To find the share of N replaced by S that gives AlGa2N3 (Cm) a lattice parameter a of 12.0763 Å (within 0.0600 Å), I ran SevenNet with SevenNet-0 at several settings. The calculations can only be done at 0, 5.56, 8.33 and 16.67 %, so those are the values to pick from.

The first run, at 0 %, gave 11.7108 Å. The first run used a setting at one end of the range, and its value was too low. So only settings on one side are left. Next I tried 8.33 %. It gives 11.9442 Å. Drawing a straight line through the last two points gives about 13.0 %. The closest I could run was 16.67 %, which gave 12.2201 Å. Between 8.33 % and 16.67 % there is no other setting. The target of 12.0763 Å is between their results, yet neither is within the tolerance. So I stop here. The closest is 8.33 %, at 11.9442 Å. Interpolating gives about 12.3 %.